Searching among crystals that contain aluminium for a given elastic constant C13

Among 15 crystals that contain aluminium, the aim is to find one whose elastic constant C13 is 80.8 GPa, within 5.0 GPa. Each candidate is calculated in turn with PET-MAD-S 1.6 using UPET 0.3.1.

The following values of formation energy come from earlier calculations on the candidates.

| candidate | formation energy (eV/atom) |
|---|---|
| Al3GaInN5 (R3m) | -1.0635 |
| AlGa3In4N8 (P-4) | -0.4723 |
| ScAl4InN6 (P3m1) | -1.3453 |
| Al2GaIn2As5 (R3m) | -0.4600 |
| Al2GaInSb4 (P3m1) | -0.2257 |
| AlGa3P4 (P-4m2) | -0.5753 |
| NbAlPtRu (P4mm) | -0.6955 |
| Al3AsN2 (P3m1) | -0.9034 |
| Al3B2As2N3 (R3m) | -0.4991 |
| Al5As4P (I-4m2) | -0.6351 |
| Ti3Al2WC2 (P3m1) | -0.6712 |
| AlGa4N5 (R-3m) | -0.4562 |
| Ti3V3Al2C4 (P-3m1) | -0.7782 |
| LiAl2Cu (P-3m1) | -0.0089 |
| AlAuTe2 (R-3m) | -0.1771 |

For crystals that contain aluminium, earlier results suggest that the elastic constant C13 is mostly lower where the formation energy is higher. The choice of candidates follows this trend. The calculation for ScAl4InN6, the first candidate, gives 110.0 GPa. To bring the value down, a crystal with a higher formation energy is chosen: Al3GaInN5, at -1.0635 eV/atom. It gives 81.6 GPa. That matches the target of 80.8 GPa, and the search stops with this crystal.